I looked among 12 crystals of space group P6_3/mmc that contain nitrogen for a density of 3.29 g/cm³, within 0.40 g/cm³. The density was calculated for one candidate after another, with PBEsol in Quantum ESPRESSO.

For all candidates, the mean atomic mass was known beforehand. It is listed here.

| candidate | mean atomic mass (u) |
|---|---|
| Li3N | 9 |
| WN | 99 |
| Cr4AlN3 | 35 |
| Zr2TiN | 61 |
| MoN | 55 |
| MnBeN2 | 23 |
| NbMo2N3 | 54 |
| Ta2NbN3 | 83 |
| Ba3BiN | 127 |
| AlN | 20 |
| CaCN2 | 20 |
| MoSiN2 | 38 |

For crystals of space group P6_3/mmc that contain nitrogen, earlier results indicate that a higher mean atomic mass mostly goes with a higher density, and I chose the candidates with this in mind.

The first candidate is MnBeN2, and its density comes out as 5.43 g/cm³. Since the result is too high, the next candidate has a lower mean atomic mass. I chose Li3N (9 u), which gives 1.72 g/cm³. The result lies below the target, so the next candidate was AlN, with a higher mean atomic mass of 20 u. Its result is 3.47 g/cm³. This crystal meets the target of 3.29 g/cm³, and I ended the search here.